The question is which of 10 crystals that contain lanthanum has an elastic constant C11 of 331 GPa, within 7 GPa. The elastic constant C11 is calculated with MACE-MPA-0 in MACE, one candidate at a time.

Each candidate has a known formation energy from previous calculations. The table shows these values.

```
candidate  structure  formation energy (eV/atom)
LaLuAl2O6      P-3m1                      -3.329
La4InTe3      I4/mmm                      -1.339
La3ScN         Pm-3m                      -0.513
La2YAl3O9     P4/mmm                      -3.417
LaTiSeO2      P4/mmm                      -2.406
NaLaBi        I4/mmm                      -0.495
LaZn2SbO6        R-3                      -2.127
La2Cu2Ag      P4/mbm                      -0.218
NaLaPb2O6     P4/mmm                      -1.688
La3InN         Pm-3m                      -0.904
```

Candidates are chosen with one trend in mind. In earlier results for crystals that contain lanthanum, those with a higher formation energy mostly show a lower elastic constant C11.

For NaLaBi, the first candidate, the elastic constant C11 is 43 GPa. This lies below the target. Next is LaLuAl2O6, whose formation energy is lower, at -3.329 eV/atom. Its result is 182 GPa. The result is below the target. The next candidate should have a lower formation energy. That is La2YAl3O9, at -3.417 eV/atom, which gives 333 GPa. This matches the target of 331 GPa within the tolerance. The search ends with this crystal.